**Looking for the pressure that gives LaAlO3 (R-3c) the wanted band gap**

At which pressure does the band gap of LaAlO3 (R-3c) come to 3.72 eV, give or take 0.01 eV? We answer this with LDA runs in Quantum ESPRESSO. The structures used here were relaxed with r2SCAN first. The available settings are limited to 0, 3, 6, 9 and 12 GPa, and the answer must be sought among these.

Run 1 at 12 GPa gives 3.70 eV. First run was at the edge of the available settings, and the value fell short. That leaves only settings on one side to try. Running 6 GPa next: 3.75 eV. Drawing a straight line through the last two points puts the target near 9.6 GPa. So next is 9 GPa: 3.72 eV. That meets the target: 9 GPa gives 3.72 eV, after three runs.

All runs so far, in the order we ran them:

| pressure (GPa) | band gap (eV) |
|---|---|
| 12 | 3.70 |
| 6 | 3.75 |
| 9 | 3.72 |